The question is at which pressure the band gap of AlInO3 (P6_3/mmc) reaches 4.453 eV, within 0.030 eV. Calculations with GLLB-SC in GPAW 26.7.0 answer it. The geometry of each crystal was relaxed beforehand, using PBE. Values can be obtained at 0, 3, 6 and 9 GPa, but not in between.

The first run, at 9 GPa, gives 4.763 eV. Too high a result at the end of the range leaves only one direction open. The first run gave such a result. The next run therefore uses 6 GPa. It yields 4.643 eV. A straight line through the last two runs reaches the target at about 1.3 GPa. The nearest setting available is 0 GPa. It gives 4.379 eV. A linear estimate from the last two runs puts the target near 1.7 GPa. The closest available setting is 3 GPa, which gives 4.515 eV. The best available setting is 3 GPa, with 4.515 eV. It is not within the tolerance of the target, 4.453 eV. The target falls between the results of the neighbouring settings 0 GPa and 3 GPa. Interpolating linearly between them gives about 1.6 GPa.